Which of 9 crystals of space group Pmmm that contain germanium has a lattice parameter a of 3.6841 Å, within 0.0300 Å? I worked through them one at a time with PBE calculations in the unnamed code. The mean atomic mass is already known for every candidate, as listed below.

```
candidate	mean atomic mass (u)
Ti2SiGe	49.1
ZrHfSiGeO8	41.5
GeSnO4	42.6
SiGeO4	27.5
HfSiGe2O8	40.0
Ge3Pb3Te5S	125.8
SiGe2SnO8	35.0
SiGe2PbO8	42.4
ZrHfGe2O8	45.2
```

Among crystals of space group Pmmm that contain germanium, a higher mean atomic mass has mostly gone with a larger lattice parameter a in earlier results. I relied on that when picking candidates.

I started with SiGeO4, which gives 2.7966 Å. The value is too low, so ZrHfGe2O8 is tried next for its higher mean atomic mass of 45.2 u. It gives 3.0917 Å. That is too low. The next candidate has a higher mean atomic mass. It is Ti2SiGe, at 49.1 u, and it gives 3.6659 Å. Ti2SiGe comes out at 3.6659 Å, on target. In total I needed three runs.